**Choosing strain along [001] under uniaxial stress to set the band gap of BAs (zinc blende)**

Question: what strain along [001] under uniaxial stress gives BAs (zinc blende) a band gap of 1.83 eV, within 0.01 eV? The runs below use HSE06@PBE as implemented in GPAW. Structures had been relaxed with PBEsol prior to these runs. The settings I can compute are limited to 0, +0.8, +1.6 and +2.4 %.

At +0.8 %, the result is 1.75 eV. The value falls short of the target. With only one run I cannot tell which way to go, so I try 0 %, which gives 1.83 eV. The value is close enough to 1.83 eV, so I end the search after two runs.